**A target volume per atom among crystals that contain oxygen**

The target is a volume per atom of 25.1 Å³, with a tolerance of 0.3 Å³. There are 12 crystals that contain oxygen to choose from. Each volume per atom comes from a PBE calculation in the unnamed plane-wave code.

Each candidate has a known mean atomic mass. These values are listed here.

| candidate | structure | mean atomic mass (u) |
|---|---|---|
| Ti2BiO3 | P-3m1 | 58.79 |
| Si3O2 | P4mm | 23.25 |
| Sn2TeO3 | P3m1 | 68.84 |
| Al2PO | P-6m2 | 25.23 |
| La2HfO2 | P-6m2 | 97.66 |
| Ga3O4 | R-3m | 39.02 |
| AlO6 | P-3m1 | 17.57 |
| GaO2 | R3m | 33.91 |
| La2SnO4 | R-3m | 65.79 |
| Ga4O3 | Pm-3m | 46.70 |
| Ga2SnO2 | P-3m1 | 58.03 |
| TaBi3O7 | Cm | 83.63 |

For crystals that contain oxygen, earlier data link mean atomic mass and volume per atom. A higher mean atomic mass mostly comes with a larger volume per atom. The search follows this link.

1. The first crystal tried is Ga2SnO2, with a volume per atom of 16.1 Å³.
2. This lies below the target. Next is TaBi3O7, whose mean atomic mass is higher, at 83.63 u. Its result is 15.3 Å³.
3. TaBi3O7 did not follow the tendency. Its result is further from the target. The mean atomic mass is not the whole story, and the search goes on. To bring the result up, we choose La2HfO2, whose mean atomic mass is higher at 97.66 u. The calculation gives 25.2 Å³.

The result is within the tolerance of the target. This crystal is the answer, found after three runs.